Setting the change in volume per atom of Bi (P4/nmm) by pressure

Target: a change in volume per atom of -2.472 % for Bi (P4/nmm), to within 0.200 %, by varying the pressure. Calculations were done with PBEsol in CP2K. Only 0.5, 1, 1.5 and 2 GPa can be used as settings for the runs.

A first calculation at 0.5 GPa yields -1.050 %. Starting from an extreme setting gave a value above the target. That leaves only the settings on one side, and 1.5 GPa comes next, at -4.317 %. From the last two runs, a linear estimate gives roughly 0.94 GPa. The run at 1 GPa, the closest available, yields -2.424 %. That is within the tolerance of the target, so the search stops here.